# The share of Zn replaced by Cu at which ZnO (rock salt) reaches a given mean nearest-neighbour distance

Search for the share of Zn replaced by Cu that brings the mean nearest-neighbour distance of ZnO (rock salt) to 2.107 Å, within 0.002 Å. The values are calculated with vdW-DF-C09 in SIESTA 5.4.2. The calculations can be done at 0, 25, 50, 75 and 100 % and at no other setting.

First run: 0 %, giving 2.125 Å.

The first run used a setting at one end of the range. Its result was too high. Only settings on one side remain. The next run uses 25 % and gives 2.117 Å.

From the last two runs, a straight line puts the target at about 56 %. At 50 % the value is 2.108 Å.

This lies within the tolerance. The search ends.